Calculations with PBE, run in Quantum ESPRESSO, are used to find the biaxial strain in the (001) plane that gives NbMoSi2Ge2 (Pm) a mean nearest-neighbour distance of 2.553 Å within 0.002 Å. Only the settings -1.5, -0.75, 0, +0.75 and +1.5 % are available for runs.

The initial run at 0 % gives a value of 2.572 Å. The value obtained is too high. Physically, stretching a crystal usually moves its atoms apart. The search accordingly proceeds to −1.5 %, with a result of 2.553 Å. This agrees with the target of 2.553 Å within the tolerance. The search stops.